I searched 14 crystals of four elements for a longitudinal speed of sound of 8.2 km/s, with a tolerance of 0.2 km/s, calculating one candidate at a time with PET-OMat-S in UPET. The table below gives the known mean atomic mass of each candidate.

| candidate | structure | mean atomic mass (u) |
|---|---|---|
| WMoSi2Ge2 | P4mm | 80.2 |
| Co2Ni3Pd2Pt | Pmm2 | 87.7 |
| TaNbCrN3 | P3m1 | 61.3 |
| TiAlBi2O6 | R3 | 58.9 |
| Ti3Pt3Si2Ge | P-62m | 95.3 |
| CuAu2Pt3Sn6 | P-3m1 | 146.2 |
| TiMn6Al3As3 | P-6m2 | 52.6 |
| TaNb2CN2 | P3m1 | 67.8 |
| AlHgSbSe | R3m | 107.1 |
| Hf2NbVO8 | Cmm2 | 52.4 |
| TiNbCr2O8 | Cmmm | 31.1 |
| YTa3Mn3Ge6 | P6mm | 94.8 |
| Ga3InAsN3 | Cm | 55.1 |
| NbAlWC | P-3m1 | 78.9 |

Earlier results for crystals of four elements suggest that the longitudinal speed of sound is mostly lower when the mean atomic mass is higher. That guided my choice.

1. The first run, on Co2Ni3Pd2Pt, gives 5.0 km/s.
2. To bring the value up, TiNbCr2O8 is chosen for its lower mean atomic mass (31.1 u). Result: 8.3 km/s.

That matches 8.2 km/s, so this is the crystal I was after, found in two runs.